Task: find the pressure at which ZnS (P6_3mc) has a band gap of 2.209 eV, give or take 0.020 eV. Each run uses PBEsol in GPAW. Calculations can be run at 0, 2, 4, 6 and 8 GPa, and at no other setting.

The first run is at 0 GPa. It gives 2.094 eV. Starting at an extreme setting gave a value that was too low. Only one direction is now open. The next run uses 4 GPa and returns 2.295 eV. A straight line through the last two runs reaches the target at about 2.3 GPa. The nearest setting available is 2 GPa. It gives 2.199 eV. The target is met, so the search finishes.